Let's find, for KCrS2 (R-3m), the biaxial strain in the (0001) plane at which the band gap is 0.684 eV, allowing 0.020 eV either way. The calculations are done with PBEsol in GPAW. The runs available to us cover -3.6, -2.4, -1.2 and 0 %, and nothing in between.

We start at -1.2 % and get 0.835 eV. Since the value is above the target and one run doesn't show the direction, we add a second run at 0 %, which gives 0.935 eV. Wrong direction. The next run is on the other side, at -2.4 %, which gives 0.731 eV. Since the step was in the right direction but too small, -3.6 % is next, and it gives 0.624 eV. Here the target, 0.684 eV, is bracketed by -3.6 % and -2.4 %, and there is nothing available in between. Neither result is close enough. -2.4 % comes nearest, at 0.731 eV. Interpolating linearly, the target would sit at roughly -2.9 %.